For B7P3N4 (R3m), the biaxial strain in the (0001) plane was sought at which the density equalled 3.19 g/cm³ to within 0.01 g/cm³. The density was calculated with GFN1-xTB using tblite 0.8.0. Runs were possible only at the following settings: -1.5, -0.75, 0, +0.75 and +1.5 %.

Starting at 0 %, the calculation gave a value of 3.16 g/cm³. The current value was too low, and because stretching a crystal usually lowers its density, the search turned to the side this implied. At −1.5 % the result was 3.24 g/cm³.

A linear estimate put the target at approximately −0.56 %. The closest setting that could be used was −0.75 %, where the result was 3.20 g/cm³. This met the target of 3.19 g/cm³ within the tolerance, and no further runs were made.